**Strain along [001] under uniaxial stress required for a given transverse strain of Al2O3 (C2/m)**

The aim is to find the strain along [001] under uniaxial stress at which Al2O3 (C2/m) has a transverse strain of 0.311 %, within 0.060 %. The transverse strain is calculated with PBE in SIESTA 5.4.2. The settings at which a run can be performed are -2, -1, +1 and +2 %, and no intermediate values are available.

The search starts at +1 %, which gives -0.310 %. The current value is too low. Since a crystal that is stretched in one direction usually shrinks across it, the next run moves to -1 %, which gives 0.301 %. That lies within the tolerance, so no further run is needed. Total: two runs.